**Setting pressure to obtain a target volume per atom for CdCu2SnTe4 (I-42m)**

For CdCu2SnTe4 (I-42m), the pressure was sought at which the volume per atom equalled 28.61 Å³ to within 0.05 Å³. The runs used LDA in CP2K. Calculations could be carried out only at 0, 0.5, 1 and 1.5 GPa.

The search began at 0 GPa, which gave 29.03 Å³. The run left the value too high. As pressure lowers the volume per atom, the setting was moved to 1 GPa, and the result was 28.52 Å³. Because the target lay between the results for 0 GPa and 1 GPa, the search continued at 0.5 GPa. This gave 28.77 Å³. Between the neighbouring settings 0.5 GPa and 1 GPa the result crossed the target of 28.61 Å³, but neither setting gave a value within the tolerance, so no setting was found. The closest was 1 GPa at 28.52 Å³. On a straight line between the two results, the target was reached at about 0.82 GPa.

Each run from the steps above appears in the table below, listed in the order of execution.

| pressure (GPa) | volume per atom (Å³) |
|---|---|
| 0 | 29.03 |
| 1 | 28.52 |
| 0.5 | 28.77 |